Objective: find the biaxial strain in the (0001) plane at which the strain normal to the plane of SiC (P3m1) reaches 0.14 % within 0.03 %. Each run is an r2SCAN+D4 calculation in VASP. Runs are available only at the following settings: -1.5, -0.75, +0.75 and +1.5 %.

Starting at +0.75 %, the result is −0.15 %. The current result is too low. It is known that a crystal that is stretched in a plane usually gets thinner across it. Accordingly, −0.75 % is chosen next. Result: 0.12 %. This meets the target within the tolerance, which concludes the search.